PBEsol calculations in VASP are used to find the shear strain between [1-100] and [11-20] at which TaSiC2 (P6_3mc) has a mean nearest-neighbour distance of 1.951 Å, to within 0.001 Å. The available settings are 0, +1.8, +3.6 and +5.4 %, and no runs can be made at other values.

At 0 % the calculation gives 1.956 Å. The first run used a setting at one end of the available range, and its value came out too high. Only settings on one side remain, so the next run uses +1.8 %. It gives 1.951 Å. This meets the target within the tolerance, and no further runs are needed.